The task is to find, among 10 crystals that contain bismuth, a crystal whose minimum direct gap is 1.018 eV, allowing a deviation of 0.100 eV. We calculate the candidates one after another with HSE06 in VASP. The crystal structures used here had previously been relaxed with r2SCAN. For every candidate the mean atomic mass is already known, as listed in the following table.

<table>
<tr><th>candidate</th><th>structure</th><th>mean atomic mass (u)</th></tr>
<tr><td>TaPb2BiO6</td><td>Amm2</td><td>90</td></tr>
<tr><td>CuBiS2</td><td>I-42d</td><td>84</td></tr>
<tr><td>NaBiTe2</td><td>Fdd2</td><td>122</td></tr>
<tr><td>Sr6BiPN2</td><td>Fm-3m</td><td>79</td></tr>
<tr><td>Bi2TeO6</td><td>Cmce</td><td>71</td></tr>
<tr><td>Cs2BiSbO4</td><td>C2</td><td>83</td></tr>
<tr><td>Sc2AlBiO6</td><td>R3</td><td>42</td></tr>
<tr><td>TaNbBi2O8</td><td>P2/c</td><td>68</td></tr>
<tr><td>LaBiTe2O</td><td>P4/nmm</td><td>124</td></tr>
<tr><td>CsRbAgBiCl6</td><td>F-43m</td><td>75</td></tr>
</table>

It helps to know a trend seen in earlier results for crystals that contain bismuth: a higher mean atomic mass usually comes with a smaller minimum direct gap. We rely on this trend when picking candidates.

We begin with Sc2AlBiO6. Its minimum direct gap comes out as 3.840 eV. The result exceeds the target. Following the rule of thumb, we move to a higher mean atomic mass and calculate TaPb2BiO6, whose mean atomic mass is 90 u. The result is 2.842 eV. We are above the target, so we look for a higher mean atomic mass. The choice falls on LaBiTe2O, with 124 u, which gives 1.082 eV. With this result we have found the crystal we were looking for, and no further candidates need to be examined.